Target: a density of 5.22 g/cm³ for Si3SnO8 (Cmmm), within 0.01 g/cm³. The setting varied is strain along [100] under uniaxial stress, and each run is carried out with SCAN in VASP 6.6.1. The workflow supports runs at the following settings only: -1.2, 0, +1.2 and +2.4 %.

We start at -1.2 %, which gives 5.26 g/cm³.

At this point the result is too high. It is known that stretching a crystal usually lowers its density, so the search moves to 0 %, obtaining 5.22 g/cm³. This meets the target of 5.22 g/cm³ within the tolerance, which concludes the search.